Finding a target degree of spin polarisation near the Fermi level among crystals of space group R3m

We look for a crystal with a degree of spin polarisation near the Fermi level of 99.8 %, allowing 2.0 %, among 10 crystals of space group R3m. One candidate at a time is calculated with r2SCAN in the unnamed code. Before these calculations, the structures had been relaxed with another method, PBE.

For all candidates the mean atomic mass is known beforehand. The table below gives it.

\begin{tabular}{lr}
\hline
candidate & mean atomic mass (u) \\
\hline
GaInFeO4 & 43.5 \\
CrCd2FePt2 & 120.5 \\
Ti4CrFe2Ir & 68.4 \\
VBiO3 & 61.6 \\
MnGaInO4 & 43.4 \\
Fe2Co3Pt3 & 109.2 \\
GaInCuO4 & 44.6 \\
Co3Cu2Pt3 & 111.1 \\
ErTlTeSe & 144.6 \\
Co3Ni2Pt3 & 109.9 \\
\hline
\end{tabular}

For crystals of space group R3m, previous results suggest a simple guide: where the mean atomic mass is higher, the degree of spin polarisation near the Fermi level is mostly lower. The candidates are picked with this in mind. First calculated is Co3Ni2Pt3, and the result is 63.4 %. That is too low, so the next candidate has a lower mean atomic mass: VBiO3, with 61.6 u. It gives 100.0 %. The search ends with this crystal, after two runs.